Calculations with LDA in the unnamed code are made for one candidate after another, to find which of 12 crystals of space group Cm has a band gap of 4.17 eV within 0.10 eV.

The mean atomic mass is already known for each candidate and is listed below.

```
candidate  mean atomic mass (u)
Ga3AlN4                      37
Al3InSb4                     85
Ga2AsN                       57
GaInP2                       62
Pb2TeS                      144
GaAlN2                       31
ScGa7N8                      40
Al2O3                        20
ScAl3N4                      23
YAl7N8                       24
C                            12
BN                           12
```

Earlier results for crystals of space group Cm show that those with a higher mean atomic mass mostly have a smaller band gap. This guides the choice of candidates. For the first candidate, Pb2TeS, the band gap is found to be 0.53 eV. The result falls short of the target, so the search turns to a lower mean atomic mass. With Ga2AsN, whose mean atomic mass is 57 u, the value is 0.00 eV. With Ga2AsN, the value moved the wrong way, despite the guide. The mean atomic mass does not account for everything, and further candidates are calculated. As the value is below the target, C is tried next, having a lower mean atomic mass (12 u). It yields 4.11 eV. This lies within the tolerance of the target, and the crystal is the one looked for. The search ends after three runs.